# Searching crystals of space group I4/mcm for a given volume per atom

This section looks for one among 12 crystals of space group I4/mcm with a volume per atom of 25.76 Å³, within 0.70 Å³. Candidates are calculated one at a time with PET-MAD-S 1.6 in UPET.

The candidates and their known values of mean atomic mass are shown below.

| candidate | mean atomic mass (u) |
|---|---|
| ZnPbTe2 | 131.94 |
| GaHgTe2 | 131.38 |
| NaAuF4 | 49.33 |
| Zr2Al | 69.81 |
| V4MoSi3 | 48.00 |
| SrTiO3 | 36.70 |
| GaTe | 98.66 |
| LaAlO3 | 42.78 |
| InTlS2 | 95.83 |
| Ga2Pt | 111.51 |
| CsPbI3 | 144.16 |
| AlAuTe2 | 119.79 |

The choice is guided by earlier results. For crystals of space group I4/mcm, those with a higher mean atomic mass mostly show a larger volume per atom. The search begins with GaHgTe2, which gives 28.64 Å³. The value is too high. So the search moves to a lower mean atomic mass. The next candidate is Ga2Pt (111.51 u), which gives 16.28 Å³. The value is too low. So the search moves to a higher mean atomic mass. The next candidate is AlAuTe2 (119.79 u), which gives 25.83 Å³. This crystal is the one sought. The search took three runs.